On the biaxial strain in the (001) plane required for a given volume per atom of WSnO5 (Pm)

To find the biaxial strain in the (001) plane at which WSnO5 (Pm) has a volume per atom of 13.53 Å³ (within 0.02 Å³), I ran a series of PBEsol calculations in VASP. Runs are possible at -1, -0.5, 0, +0.5 and +1 % and at no other settings.

At 0 %, the calculation gives 13.65 Å³.

At this point the result is too high. It is known that stretching a crystal usually gives it more volume, so the search moves to -0.5 %. This gives 13.53 Å³. That is close enough to the target of 13.53 Å³, and the search concludes after two runs.